**Na2Se (antifluorite): strain along [001] under uniaxial stress required for a target transverse strain**

For Na2Se (antifluorite), the aim is a transverse strain of 0.61 %, within 0.07 %, by adjusting the strain along [001] under uniaxial stress. Each run is calculated with rSCAN in VASP. No settings other than -3, -1.5, +1.5 and +3 % were accessible to the calculations.

The initial run at +3 % yields -0.73 %. It is known that a crystal that is stretched in one direction usually shrinks across it. As the current value is too low, the next run uses +1.5 % and gives -0.36 %.

A linear estimate from the last two runs puts the target near -2.4 %. The closest setting available is -3 %, which gives 0.64 %. The search thus ends after three runs, the target of 0.61 % being met within the tolerance.